Candidates: 13 crystals that contain lanthanum. Target: a formation energy of -2.48 eV/atom, within 0.10 eV/atom. Method r2SCAN, code VASP 6.6.1, one candidate per run. Known values of mean atomic mass for the candidates:

| candidate | structure | mean atomic mass (u) |
|---|---|---|
| LaMgInO4 | I4mm | 49 |
| LaCd4 | I4/mmm | 118 |
| LaLu5Sc2O12 | Cm | 65 |
| KLaZrHfO6 | I-4 | 54 |
| La2SO2 | P-3m1 | 68 |
| La3Y3TaNbO14 | P1 | 54 |
| SrLaNb2O6 | I-42m | 51 |
| LaGaAu | P6_3/mmc | 135 |
| La4SeS3 | Pm-3m | 91 |
| La2PN | P4/nmm | 81 |
| LaYAl2O6 | Imm2 | 38 |
| LaPd2As2 | I4/mmm | 100 |
| LaAgO2 | R-3m | 70 |

The choice follows a trend seen in earlier results for crystals that contain lanthanum: where the mean atomic mass is higher, the formation energy is mostly higher.

Starting with LaCd4 gives a formation energy of -0.30 eV/atom. Too high. The next choice is LaLu5Sc2O12, whose mean atomic mass is lower at 65 u. It yields -3.80 eV/atom. A straight line through the last two results puts the target at a mean atomic mass of about 85 u. Of the remaining candidates, La2PN comes nearest, with 81 u. It gives -1.57 eV/atom. A linear estimate from the last two results gives a mean atomic mass of about 74 u. The closest remaining candidate is LaAgO2 (70 u), which yields -2.43 eV/atom. The target value -2.48 eV/atom is met by this crystal, and the search stops.